### Finding the biaxial strain in the (001) plane at which TiAl (P4/mmm) reaches a target volume per atom

Here is how I found the biaxial strain in the (001) plane at which TiAl (P4/mmm) has a volume per atom of 15.522 Å³, to within 0.030 Å³. All runs were done with PBEsol in VASP. The settings open to us are -1.5, 0, +1.5 and +3 %, and no other values can be run.

My starting point was +1.5 %, and the result there was 15.980 Å³. Since the value was too high and stretching a crystal usually gives it more volume, the sensible next step was -1.5 %. It gave 15.530 Å³. Since this lies within the tolerance, the search was complete after two runs.